To identify which of 11 crystals that contain titanium reaches a mean nearest-neighbour distance of 2.657 Å within 0.020 Å, the mean nearest-neighbour distance is calculated candidate by candidate with PET-OMAD-S as implemented in UPET. The mean atomic mass is already known for each candidate and is listed in the following table.

| candidate | mean atomic mass (u) |
|---|---|
| TiMoSi2 (P-6m2) | 50.00 |
| TiTaNbRu3 (Amm2) | 104.16 |
| TiW2Si3Ge3 (Cm) | 79.74 |
| Ti2PN (R-3m) | 35.18 |
| Ba2TiSnO6 (P4/mmm) | 53.72 |
| Ti2WMoSi4 (Pmm2) | 60.98 |
| TiNb2CN2 (Imm2) | 45.62 |
| TiTa2W (C2/c) | 148.40 |
| HfTiS2 (Imm2) | 72.62 |
| TiCu (P4/nmm) | 55.71 |
| TiGeO4 (Cmmm) | 30.75 |

The choice of candidates was guided by earlier results for crystals that contain titanium, according to which those with a higher mean atomic mass mostly show a larger mean nearest-neighbour distance. Calculation of HfTiS2 as the first candidate yields 2.505 Å. To raise the result, a crystal with a higher mean atomic mass is selected: TiTaNbRu3 (104.16 u). Its calculation yields 2.664 Å. The target of 2.657 Å is reached within the tolerance, and the search was completed after two runs with this crystal.